## Mean nearest-neighbour distance among crystals that contain cobalt

The aim is to identify, among 12 crystals that contain cobalt, a crystal with a mean nearest-neighbour distance within 0.010 Å of 2.574 Å. The mean nearest-neighbour distance is obtained with PBE+rVV10L in VASP for a single candidate at a time. Each candidate is listed below with its mean atomic mass, a quantity already known:

| candidate | structure | mean atomic mass (u) |
|---|---|---|
| HfCoNiRu | F-43m | 99.30 |
| Al3CoNi2 | P4/mmm | 42.88 |
| Ta2Co3Ru3 | Pmmm | 105.24 |
| Co4Si3Ge | R3 | 49.08 |
| CoRu3 | Imm2 | 90.54 |
| Li2MnCoP2 | P-4m2 | 31.62 |
| TaCoNiRu | F-43m | 99.91 |
| CoSi2 | fluorite | 38.37 |
| TiCoNiRu | F-43m | 66.64 |
| CoSbO3 | P4mm | 45.74 |
| CoSi | Pnma | 43.51 |
| Mn2FeCo | P4/mmm | 56.16 |

The selection is guided by a trend found earlier for crystals that contain cobalt: those with a higher mean atomic mass tend to have a larger mean nearest-neighbour distance. For Ta2Co3Ru3, the first candidate, the calculation yields 2.630 Å. Since the value is too high, HfCoNiRu is calculated next, its mean atomic mass (99.30 u) being lower. The result is 2.635 Å. This runs counter to the guiding tendency: HfCoNiRu is further from the target than before. The mean atomic mass accounts for the result only in part, and the search continues. A lower mean atomic mass is called for, as the last value was too high. For CoRu3, with a mean atomic mass of 90.54 u, the calculation gives 2.579 Å. This crystal therefore meets the requirement, and the search ends.